### Screening of crystals of space group Fm-3m for a chosen formation energy

Among 10 crystals of space group Fm-3m, one with a formation energy of −1.376 eV/atom, within 0.080 eV/atom, was sought by calculating candidates in sequence with GPAW and PBEsol. The mean nearest-neighbour distance of each candidate is known from earlier calculations and is listed in the following table.

| candidate | mean nearest-neighbour distance (Å) |
|---|---|
| LaLuAl2O6 | 2.018 |
| Ba2NbSnO6 | 2.203 |
| Ba2TiSnO6 | 2.164 |
| WMoO6 | 1.893 |
| Li3Sb | 2.818 |
| K3CoF6 | 2.207 |
| HfRuPb2O6 | 2.144 |
| K2CuPbCl6 | 2.674 |
| In3Bi | 3.285 |
| WPb3O6 | 2.182 |

Among crystals of space group Fm-3m, a larger mean nearest-neighbour distance has mostly gone with a higher formation energy in earlier results. This guided the choice of candidates.

A first calculation for Li3Sb gave −0.650 eV/atom. This is too high, so I turned to a crystal with a smaller mean nearest-neighbour distance: K2CuPbCl6, whose mean nearest-neighbour distance is 2.674 Å. It gave −1.307 eV/atom. Its value matches the target of −1.376 eV/atom within the tolerance, so this is the crystal I was looking for.